This search looks for the biaxial strain in the (11-20) plane that brings the density of Ti2CO (R-3m) to 4.95 g/cm³ (tolerance 0.01 g/cm³). Calculations use PBE in CP2K. The available settings are limited to -2, -1, 0, +1 and +2 %, and the answer must be sought among these.

First run at 0 %: 5.09 g/cm³.

With the value too high and knowing that stretching a crystal usually lowers its density, we step over to +1 %. That run gives 5.02 g/cm³.

Going by a linear estimate, about +2.0 %. The nearest setting is +2 %, giving 4.95 g/cm³.

Close enough to 4.95 g/cm³, so we're done.